**The hunt through crystals with the bcc structure for a given product of resistivity and mean free path**

Which of 12 crystals with the bcc structure has a product of resistivity and mean free path of 3.53 ×10⁻¹⁶ Ω m², within 0.40 ×10⁻¹⁶ Ω m²? To find out, the product of resistivity and mean free path is calculated with PBE in SIESTA 5.4.2, one candidate at a time. The table shows the volume per atom for every candidate, taken from earlier calculations.

```
candidate  volume per atom (Å³)
Li                        19.77
Na                        36.51
Sn                        28.34
Ta                        18.33
W                         16.24
Y                         32.79
V                         13.57
Sr                        51.37
Ca                        40.71
Mo                        15.86
Pb                        32.66
Nb                        18.23
```

A pattern from earlier results for crystals with the bcc structure helps here: those whose volume per atom is larger mostly have a product of resistivity and mean free path that is larger.

Calculated first, Ca yields a product of resistivity and mean free path of 14.61 ×10⁻¹⁶ Ω m².

Since the result is too high, the search turns to Sn, whose volume per atom is smaller at 28.34 Å³. Its result is 6.15 ×10⁻¹⁶ Ω m².

The result is too high. Aiming lower, we pick a candidate with a smaller volume per atom, namely Li with 19.77 Å³, and obtain 9.25 ×10⁻¹⁶ Ω m².

Contrary to the rule of thumb, Li lands further from the target, a sign that volume per atom alone does not decide the outcome. We go on. Since the result is too high, the search turns to V, whose volume per atom is smaller at 13.57 Å³. Its result is 3.53 ×10⁻¹⁶ Ω m².

That matches the target of 3.53 ×10⁻¹⁶ Ω m² within the tolerance, so the search ends with this crystal.